Search among crystals of space group Pnnm for a given lattice parameter c

Among 9 crystals of space group Pnnm, one with a lattice parameter c of 2.925 Å, within 0.050 Å, is sought. The lattice parameter c is obtained with LDA in CP2K 2026.2, one candidate per run. The following table gives the known mean atomic mass of each candidate.

```json
[
  {"candidate": "NiSb2", "mean atomic mass (u)": 100.74},
  {"candidate": "AlSe", "mean atomic mass (u)": 52.98},
  {"candidate": "InSe", "mean atomic mass (u)": 96.90},
  {"candidate": "FeTe2", "mean atomic mass (u)": 103.68},
  {"candidate": "CuSe2", "mean atomic mass (u)": 73.83},
  {"candidate": "InTe", "mean atomic mass (u)": 121.21},
  {"candidate": "InS", "mean atomic mass (u)": 73.44},
  {"candidate": "MnO2", "mean atomic mass (u)": 28.98},
  {"candidate": "GaHO2", "mean atomic mass (u)": 25.68}
]
```

In earlier results for crystals of space group Pnnm, the mean atomic mass and the lattice parameter c mostly rise together: a higher mean atomic mass comes with a larger lattice parameter c. This is used to select candidates. The first candidate is InTe, with a lattice parameter c of 4.394 Å. The result is too high, so the next candidate has a lower mean atomic mass: GaHO2, at 25.68 u. It gives 2.954 Å. This crystal meets the target, which ends the search.